# On the pressure required for a given volume per atom of Pd2Si (P-62m)

For Pd2Si (P-62m), the pressure is sought at which the volume per atom equals 13.56 Å³ within a tolerance of 0.02 Å³. The calculations are done with PBEsol in the unnamed code. A run may be performed at each of the settings 0, 2.5, 5 and 7.5 GPa, but at no other setting.

Starting at 0 GPa, the calculation gives 13.87 Å³. The result so far is too high, and since pressure lowers the volume per atom, the setting 5 GPa is the appropriate next step. It gives 13.55 Å³. This result is acceptable within the tolerance, which ends the search.